Our task is to find the biaxial strain in the (0001) plane that brings the mean nearest-neighbour distance of NaHg2 (P6/mmm) to 3.119 Å, within 0.002 Å. Each trial is a calculation with PBE, run in VASP. Only a fixed set of settings can be run: -1, 0, +1 and +2 %.

The search begins at +2 %, and this run gives 3.133 Å. Here the result is too high. Since stretching a crystal usually moves its atoms apart, we can tell where to look rather than guess. The next run uses 0 %, and it yields 3.109 Å. Following the straight line through the last two runs leads to about +0.8 %. So the next run is at +1 %, which yields 3.120 Å. This meets the target of 3.119 Å within the tolerance. The search took three runs.